### Locating a desired density among crystals of space group R-3

To find which of 16 crystals of space group R-3 has a density of 4.0 g/cm³ within 0.1 g/cm³, I calculated the candidates one by one using MACE 0.3.16 at the MACE-MPA-0+D3(BJ) level.

The following table gives the known mean atomic mass for every candidate.

```json
[
  {"candidate": "ScAl3O6", "mean atomic mass (u)": 22},
  {"candidate": "Sc2AlGaO6", "mean atomic mass (u)": 28},
  {"candidate": "In6WO12", "mean atomic mass (u)": 56},
  {"candidate": "Ce2AlGaO6", "mean atomic mass (u)": 47},
  {"candidate": "Mg3SeO6", "mean atomic mass (u)": 25},
  {"candidate": "Ba2ScBiO6", "mean atomic mass (u)": 62},
  {"candidate": "LaMg2TaO6", "mean atomic mass (u)": 46},
  {"candidate": "AlInO3", "mean atomic mass (u)": 38},
  {"candidate": "AsI3", "mean atomic mass (u)": 114},
  {"candidate": "Li2NbVO6", "mean atomic mass (u)": 25},
  {"candidate": "NbCuO3", "mean atomic mass (u)": 41},
  {"candidate": "Li2TaSbO6", "mean atomic mass (u)": 41},
  {"candidate": "Li2TaAsO6", "mean atomic mass (u)": 37},
  {"candidate": "MgPSe3", "mean atomic mass (u)": 58},
  {"candidate": "Ba6Na2BiSbO12", "mean atomic mass (u)": 63},
  {"candidate": "AlGaO3", "mean atomic mass (u)": 29}
]
```

Among crystals of space group R-3, a higher mean atomic mass has mostly gone with a higher density in earlier results. This guided the choice of candidates.

I began with AsI3, which gave 5.3 g/cm³.

To bring the value down, I chose Ba6Na2BiSbO12, whose mean atomic mass is lower at 63 u. Its result was 6.1 g/cm³.

Against expectation, Ba6Na2BiSbO12 moved the value away from the target, and the mean atomic mass is therefore not the whole story. With the result too high, a lower mean atomic mass was called for, and Mg3SeO6 (25 u) came next, giving 4.0 g/cm³.

The calculation for Mg3SeO6 gave 4.0 g/cm³, which meets the target of 4.0 g/cm³.